For SnPbO2 (single layer), the biaxial strain in its plane is to be found at which the minimum direct gap equals 2.161 eV within 0.020 eV. To this end, a series of calculations is performed in Quantum ESPRESSO 7.5 with WC. Runs were possible at 0, +1, +2 and +4 % only, and the discussion below is confined to these settings.

At 0 %, the initial calculation yields a value of 2.620 eV. With the initial run placed at the end of the range and its result lying above the target, every remaining candidate setting lies on a single side. Of these, +2 % is taken next, and it gives 2.371 eV. The straight line defined by the last two results crosses the target at roughly +3.7 %. The run at +4 %, the nearest setting, gives 2.164 eV. This lies within the tolerance, and the search therefore ends after three runs.